Goal: find the biaxial strain in the (001) plane at which the strain normal to the plane of Al2GaIn3N6 (Cm) reaches −1.424 %, within 0.200 %. Calculated with MACE-MPA-0 in MACE. Settings are limited to -2.4, -1.2, +1.2 and +2.4 %. Other values cannot be run.

Started at −1.2 %. Result: 0.941 %. So far the value is too high. We know that a crystal that is stretched in a plane usually gets thinner across it. That points to +1.2 %, which gives −0.921 %.

From a straight line through the last two results: about +1.8 %. Nearest setting, +2.4 %, gives −1.878 %. There is no setting that works. +1.2 % gives a result on one side of −1.424 %, +2.4 % on the other. Both are outside the tolerance. We keep +2.4 %, with −1.878 %, as the closest. Between the two, a straight line reaches the target at about +1.8 %.